We search among 8 crystals that contain gallium for one whose elastic constant C13 equals 46.94 GPa to within 2.00 GPa. Each candidate is calculated in turn, using PBEsol in the unnamed code. Each candidate's formation energy is available from earlier calculations, and the table that follows sets these values side by side.

```
candidate      structure  formation energy (eV/atom)
GaAlN2              P3m1                     -1.0225
Al5GaP3N3           P3m1                     -0.6762
TiGa2Ag            P-6m2                     -0.2438
HfZn3Ga3            R-3m                     -0.1924
Al3Ga2As5            R3m                     -0.3859
Y4GaAgHg2           R-3m                     -0.5435
Lu4ScAl2GaO12         R3                     -3.1533
Al2GaB3P6           P3m1                     -0.1957
```

In earlier results for crystals that contain gallium, a higher formation energy has mostly been accompanied by a lower elastic constant C13. We use this trend to decide which of the candidates to examine. We start with HfZn3Ga3, for which the calculation gives 39.49 GPa. Being below the target, the result points toward a lower formation energy, so we calculate Al3Ga2As5 (-0.3859 eV/atom) and find 35.90 GPa. The result for Al3Ga2As5 moved away from the target, against the rule of thumb, so the formation energy is clearly not all that counts. The search continues nonetheless. Because the last value is too low, the next candidate should have a lower formation energy. Al5GaP3N3, at -0.6762 eV/atom, is chosen and yields 74.58 GPa. The linear estimate based on the two most recent results is a formation energy of about -0.4688 eV/atom. Y4GaAgHg2 comes closest among the remaining crystals, at -0.5435 eV/atom, and gives 48.07 GPa. This is within the tolerance around the target of 46.94 GPa, so the crystal sought has been found.